Which of 11 films with (110) faces has a density of states near the Fermi level of 0.319 states/eV per atom, within 0.040 states/eV per atom? I calculate the density of states near the Fermi level candidate by candidate with r2SCAN in the unnamed code. Known values of the mean nearest-neighbour distance, from earlier calculations, for each candidate:

| candidate | crystal structure | film | mean nearest-neighbour distance (Å) |
|---|---|---|---|
| TiVC2(110) | P4/mmm | 12.6 Å | 2.06 |
| MgSc(110) | CsCl type | 15.1 Å | 3.09 |
| Cu2TeSe(110) | – | 8 Å, Te at the surface | 2.39 |
| Ru(110) | fcc | 12.0 Å | 2.59 |
| Ti10Ta5Bi3P2(110) | – | 12 Å, P at the surface | 2.77 |
| Al3Ni2Au3(110) | P4mm | 4.6 Å | 2.52 |
| Zr3Si(110) | P4_2/n | 7.7 Å | 2.76 |
| WO2(110) | P4_2/mnm | 14.0 Å | 1.95 |
| Ti2AlGa(110) | Pmmm | 9.3 Å | 2.77 |
| TiFe(110) | – | 8 Å, Fe at the surface | 2.47 |
| ZrTiSi2Ge2(110) | F222 | 4.4 Å | 2.55 |

Guide for the search: among films with (110) faces, earlier results show that a larger mean nearest-neighbour distance mostly comes with a higher density of states near the Fermi level.

1. My first calculation is for TiVC2(110). It gives 0.362 states/eV per atom.
2. Too high. The next candidate has a smaller mean nearest-neighbour distance: WO2(110) (1.95 Å). The result is 0.336 states/eV per atom.

With this crystal the target is met, and I end the search after two runs.